## Tuning the density of Zn4CdS5 (I-4m2) by adjusting the biaxial strain in the (110) plane

Which biaxial strain in the (110) plane gives Zn4CdS5 (I-4m2) a density of 4.27 g/cm³, within 0.01 g/cm³? To find out, we ran PET-MAD-S 1.6 calculations in UPET 0.3.1 at several settings. The calculations are restricted to the following settings: 0, +1, +2 and +3 %.

We begin at 0 %, which yields 4.30 g/cm³.

With the value too high, the choice of the next setting follows from the fact that stretching a crystal usually lowers its density. Accordingly, +1 % is tried next, and it yields 4.27 g/cm³. The result is close enough to the target of 4.27 g/cm³, and the search stops after two runs.